Using PBE in ABINIT, we calculate the effective electron mass of 10 crystals of three elements one by one until a value of 0.31 mₑ, within 0.01 mₑ, turns up. All structures used here come from a prior relaxation with PBEsol. The candidates and their band gap, as found in earlier calculations, are these:

```
candidate  structure  band gap (eV)
Al2PbS4         Cccm            2.7
Al4As3P        P-43m            1.3
GaBP2          P-4m2            0.3
Al2SbAs        P-4m2            0.7
HfGeO4          Cmmm            1.7
Mg2ZnO3         Immm            2.9
GaB3P4         P-43m            0.4
ZnCd5S6           R3            1.3
Al2HgS4          I-4            2.2
CsAlO2         Fd-3m            4.5
```

The choice is guided by earlier results for crystals of three elements, where a larger band gap mostly went along with a larger effective electron mass.

1. Candidate one: ZnCd5S6. Result: 0.14 mₑ.
2. The result is below the target, which points to a crystal with a larger band gap. For Mg2ZnO3, with a band gap of 2.9 eV, the value obtained is 0.30 mₑ.

That matches the target within the tolerance. This crystal is the one we were looking for.